Calculations with PBEsol in GPAW were run for Al3InPd2 (Fmm2) to find the biaxial strain in the (100) plane giving a volume per atom of 17.10 Å³, within 0.03 Å³. Runs could be carried out only at -2, -1, 0, +1 and +2 %.

The first run, at 0 %, gave 16.92 Å³.

The next setting followed from physics: stretching a crystal usually gives it more volume. As the value was too low, we ran +1 %, which gave 17.09 Å³.

This met the requirement, and no further runs were made.